# Looking through crystals that contain strontium for a set value of volume per atom

Which of these 9 crystals that contain strontium reaches a volume per atom of 28.48 Å³, within 0.60 Å³? We find out by running PBEsol in VASP 6.6.1 on one candidate after another.

The mean atomic mass is already known for every candidate, as listed below.

| candidate | mean atomic mass (u) |
|---|---|
| BaSr2Pt3Sb3 (R32) | 140.3 |
| SrCu2Ge2 (I4/mmm) | 72.0 |
| Sr2CdSi2O7 (P-42_1m) | 38.0 |
| SrYGa8 (C2/m) | 73.4 |
| SrMg2In (P4/mmm) | 62.8 |
| SrCa2Te3 (C2/m) | 91.8 |
| Ba2SrZr3O9 (Cmm2) | 52.0 |
| Sr3Hf2NbO9 (P-3m1) | 57.1 |
| SrMoSe4 (I4_1/a) | 83.2 |

Earlier results give a guide for crystals that contain strontium: when the mean atomic mass is higher, the volume per atom is mostly larger as well.

The first candidate is SrCa2Te3, and its volume per atom comes out as 32.87 Å³.

The value is too high. Going to a lower mean atomic mass, the next candidate is SrYGa8 at 73.4 u, giving 19.76 Å³.

By a linear estimate, the target should sit at a mean atomic mass near 85.6 u. So we try SrMoSe4, whose mean atomic mass of 83.2 u is closest, and obtain 28.63 Å³.

That is within the tolerance, so the search is over.